Among 11 films that contain boron, a crystal is sought whose net spin moment per atom is 0.58 μB, within 0.03 μB. Each candidate is calculated in turn with r2SCAN, using the unnamed code. Before these calculations, the structures were relaxed with PBEsol, which is not the method used here. The density of states near the Fermi level of every candidate is known from previous calculations and is tabulated as follows.

| candidate | crystal structure | film | DOS within 0.2 eV of the Fermi level (states/eV per atom) |
|---|---|---|---|
| FeCoB2(100) | I-4m2 | 7.3 Å | 0.5 |
| FeNiB(010) | Ima2 | 5.0 Å | 0.6 |
| Fe2MoB4(001) | Immm | 12.5 Å | 0.4 |
| FeCoB(110) | Fmmm | 7.1 Å | 0.6 |
| FeOsMoB4(001) | – | 12 Å, Os at the surface | 0.4 |
| FeNiB2(010) | – | 7 Å, Fe at the surface | 0.4 |
| Fe2Ni3PdB3(010) | – | 8 Å, Pd at the surface | 0.5 |
| MnFeB2(100) | – | 7 Å, Fe at the surface | 0.5 |
| Fe2B(101) | I4/mcm | 4.8 Å | 0.4 |
| NdB6(110) | Pm-3m | 5.8 Å | 0.4 |
| Fe2CoNiB2(110) | Fmm2 | 3.6 Å | 0.5 |

Among films that contain boron, a higher density of states near the Fermi level has in earlier results mostly gone with a larger net spin moment per atom. The search makes use of this. The first candidate is FeCoB(110), whose net spin moment per atom comes out as 1.24 μB. The result exceeds the target, so the search turns to a lower density of states near the Fermi level. With FeCoB2(100), whose density of states near the Fermi level is 0.5 states/eV per atom, the value is 0.58 μB. This crystal is the one sought, and the search ends here.